Which of 10 crystals that contain oxygen has a maximum zone-centre phonon frequency without LO shift of 315.32 cm⁻¹, within 40.00 cm⁻¹? The maximum zone-centre phonon frequency without LO shift is calculated for one candidate at a time with rVV10 in VASP.

Earlier calculations give the following mean nearest-neighbour distances for the candidates.

```
candidate  structure  mean nearest-neighbour distance (Å)
HfZnGe2O5       P3m1                               2.0475
TeO2            Aea2                               1.9588
SO2             Aea2                               1.4622
CuSnO2          P4mm                               2.0564
BaSnO2          P4mm                               2.3798
GePbO2        P4/nmm                               2.2420
Pb2SO          P-4m2                               2.6786
GeSnO2          P4mm                               2.1643
CO2           rutile                               1.1766
GeSnO2        P4/nmm                               2.1907
```

Among crystals that contain oxygen, a larger mean nearest-neighbour distance has mostly gone with a lower maximum zone-centre phonon frequency without LO shift in earlier results. The choice of candidates follows this rule. For CuSnO2, the first candidate, the maximum zone-centre phonon frequency without LO shift comes out as 514.53 cm⁻¹. The value is too high. GeSnO2 (P4/nmm) is calculated next, because its mean nearest-neighbour distance of 2.1907 Å is larger. The result is 507.22 cm⁻¹. Too high, so the search turns to a larger mean nearest-neighbour distance, choosing BaSnO2 (2.3798 Å), which gives 308.10 cm⁻¹. This crystal meets the criterion, and the search concludes after three runs.